The electron affinity should be 3.18 eV, within 0.06 eV. Candidates: 9 films with (010) faces, calculated in turn with PBE+D3 in CP2K.

From earlier calculations, the band gap of each candidate is known:

| candidate | crystal structure | film | band gap (eV) |
|---|---|---|---|
| In3Sb2As(010) | Imm2 | 13.8 Å | 0.3 |
| ZnHg2Te3(010) | Imm2 | 6.9 Å | 1.2 |
| GaIn2Sb3(010) | Imm2 | 13.5 Å | 0.3 |
| SrCO3(010) | Pnma | 10.3 Å | 3.6 |
| Li2AgBr3(010) | C2/m | 12.0 Å | 2.4 |
| SiGeO4(010) | Pc | 5.1 Å | 4.1 |
| Ge2Sn(010) | Imm2 | 6.4 Å, H-capped | 0.7 |
| Hg3SeS2(010) | Cm | 6.3 Å | 0.9 |
| GeSnO4(010) | Cmmm | 13.3 Å | 0.6 |

In earlier results for films with (010) faces, band gap and electron affinity mostly move in opposite directions: a larger band gap goes with a smaller electron affinity. The next candidate is chosen on that basis.

Run 1, Hg3SeS2(010): 4.64 eV. Above target. Next is Li2AgBr3(010), with a larger band gap of 2.4 eV: 3.48 eV. Too high, so a crystal with a larger band gap is next: SrCO3(010) (band gap 3.6 eV). It gives 2.38 eV. After three runs, no crystal was found. The search rule and the results point to a band gap from 2.4 eV to 3.6 eV. No remaining candidate lies in that window. Closest so far: Li2AgBr3(010), with 3.48 eV.